**Adjusting the biaxial strain in the (001) plane to obtain the required volume per atom in IrRu (P4/mmm)**

For IrRu (P4/mmm), the biaxial strain in the (001) plane is sought at which the volume per atom equals 14.380 Å³ within 0.020 Å³. The search uses PW91 as implemented in GPAW 26.7.0. Runs may be carried out at 0, +0.75, +1.5 and +2.25 %, and at no other settings.

Run one is made at 0 % and gives 14.129 Å³.

It is known that stretching a crystal usually gives it more volume. With the present value too low, the search therefore moves to +1.5 %, which returns 14.390 Å³.

With this the target of 14.380 Å³ is met to within tolerance, and no further runs are needed.